Selection of a crystal by volume per atom from crystals of three elements

The target was a volume per atom of 29.97 Å³, within 0.70 Å³, among 10 crystals of three elements. Calculations used PBEsol in SIESTA, one candidate at a time.

The table below gives the known mean atomic mass of every candidate.

| candidate | structure | mean atomic mass (u) |
|---|---|---|
| Ti2SiN | P6_3/mmc | 34.46 |
| LuH2Cl | P6/mmm | 53.11 |
| YH2Cl | P6/mmm | 31.59 |
| HfNbN2 | C2 | 74.85 |
| MnCoS2 | P-3m1 | 44.50 |
| MgHgSb | half-Heusler | 115.55 |
| Mg3Zn3N4 | P2/m | 32.51 |
| InTlAs2 | P-4m2 | 117.26 |
| MnCdTe2 | P-4m2 | 105.64 |
| RbAlO2 | Fd-3m | 36.11 |

The choice of candidates followed a trend seen in earlier results for crystals of three elements: where the mean atomic mass was higher, the volume per atom was mostly larger as well. The first candidate was HfNbN2, with a calculated volume per atom of 11.05 Å³. Below target, so the search moved to a higher mean atomic mass: MgHgSb (115.55 u) gave 26.16 Å³. The result lay below the target. The next candidate, InTlAs2, had a higher mean atomic mass (117.26 u) and gave 29.64 Å³. The match was found here, after three runs.